Among 10 films with (11-20) faces, the aim is to find a crystal with an electron affinity of 3.5 eV, within 0.1 eV. Each candidate is calculated in turn, using PBE in GPAW 26.7.0. As a starting point, the workflow draws on earlier calculations of the band gap, listed here for every candidate.

```
candidate          crystal structure             film  band gap (eV)
Ag2BrCl(11-20)                  R-3m            6.1 Å            0.7
AlGa2SbAs2(11-20)               P3m1            8.4 Å            1.0
Al2InP2N(11-20)                 P3m1            7.5 Å            1.2
KCaCO3F(11-20)                 P-6m2           12.9 Å            3.9
AlGaInAs3(11-20)                P3m1            6.3 Å            0.5
KYS2(11-20)                     R-3m            8.1 Å            2.5
Si3GeSnC3(11-20)                P3m1            3.4 Å            0.7
CdSnTe3(11-20)                   R3m            4.4 Å            1.1
Si(11-20)                        R-3  7.1 Å, H-capped            1.4
SrAl2Si2(11-20)                P-3m1            8.4 Å            0.5
```

Since, among films with (11-20) faces, the electron affinity has mostly been smaller where the band gap is larger, the workflow takes this into account when choosing the next candidate.

Beginning with AlGaInAs3(11-20), the workflow obtains an electron affinity of 4.7 eV. Since the result lies above the target, a crystal with a larger band gap is taken next: Si(11-20), at 1.4 eV, which gives 3.5 eV. With this value the crystal meets the requirement, and no further candidates need to be calculated.